Among 10 crystals that contain hafnium, one with a formation energy of -0.67 eV/atom, within 0.10 eV/atom, was searched for by calculating candidates one by one with PBE in CP2K 2026.2. The mean nearest-neighbour distance of each candidate, known from earlier calculations, is listed in the following table.

```
candidate            mean nearest-neighbour distance (Å)
Zr2HfCN2 (P3m1)                                   2.2952
ZrHf2Si2GeN8 (C2)                                 1.8167
Zr2HfCN2 (I4mm)                                   2.2857
ZrHf2GeO8 (R3m)                                   2.1475
LuMg6Hf (P-6m2)                                   3.1715
Hf3W2Si3 (P6_3/mcm)                               2.6565
ZrHfTiGeO8 (I-4)                                  1.8853
HfNbGe4 (F222)                                    2.7022
ZrHfGe2O8 (P2)                                    1.9445
Y2Hf2O7 (C2/m)                                    2.0128
```

Guided by earlier results for crystals that contain hafnium, candidates were chosen on the basis that a larger mean nearest-neighbour distance mostly goes with a higher formation energy among them.

With Zr2HfCN2 (I4mm) as the first candidate, the formation energy is -1.61 eV/atom.

Next, HfNbGe4 was chosen for its larger mean nearest-neighbour distance of 2.7022 Å, since the previous value was too low. It yields -0.38 eV/atom.

From the last two results, a straight line meets the target at a mean nearest-neighbour distance of roughly 2.6040 Å. Among those left, Hf3W2Si3 is nearest with 2.6565 Å, and its result is -0.63 eV/atom.

This crystal is therefore the one sought, and the search ended after three runs.